## Setting the formation energy of Si3Ge3N8 (R-3m) by way of the share of Ge replaced by Zr

The aim is to find the share of Ge replaced by Zr at which Si3Ge3N8 (R-3m) has a formation energy of -1.002 eV/atom, to within 0.020 eV/atom. The runs use PET-OMat-S in UPET. Keep in mind that runs are restricted to 0, 33.3, 66.7 and 100 %.

Run one is at 0 % and yields -0.529 eV/atom. We started at the end of the range, and the result came out too high. That leaves settings on one side only. Next is 66.7 %, which gives -0.793 eV/atom. Closer, but not there yet. We continue to 100 % and get -1.003 eV/atom. This meets the target, and we stop. By interpolation between the runs, the exact target of -1.002 eV/atom would lie at about 99.8 %.